Search among films with (11-20) faces for a target electron affinity

To find which of 13 films with (11-20) faces reaches an electron affinity of 3.302 eV within 0.100 eV, the electron affinity is calculated for one candidate after another with PBE in VASP. From earlier calculations, the band gap values are as follows.

```
candidate,crystal structure,film,band gap (eV)
BaSrF4(11-20),R-3m,8.6 Å,5.5
MgBeO2(11-20),P3m1,6.1 Å,3.5
TiSiC2(11-20),R3m,6.4 Å,0.7
SiGe3Sn2(11-20),P3m1,"4.2 Å, H-capped",1.6
Cs2GaAgCl6(11-20),P-3m1,14.8 Å,2.3
Al3Ga2As5(11-20),R3m,4.1 Å,1.8
GaInAsN(11-20),P3m1,7.4 Å,0.3
MnCdPI(11-20),P3m1,3.9 Å,0.5
Ga2In3As4P(11-20),R3m,8.4 Å,1.0
KNaCl2(11-20),R-3m,10.6 Å,4.3
Ga3AlN4(11-20),P3m1,8.0 Å,1.8
Al2GaIn2P5(11-20),R3m,8.0 Å,1.4
B2SbP(11-20),P3m1,8.7 Å,0.4
```

Among films with (11-20) faces, a larger band gap mostly goes with a smaller electron affinity, according to earlier results. The search uses this.

Starting with B2SbP(11-20) gives an electron affinity of 4.479 eV. The result exceeds the target. Next is a crystal with a larger band gap, Cs2GaAgCl6(11-20) (2.3 eV), which gives 3.344 eV. The target value 3.302 eV is met by this crystal, and the search stops.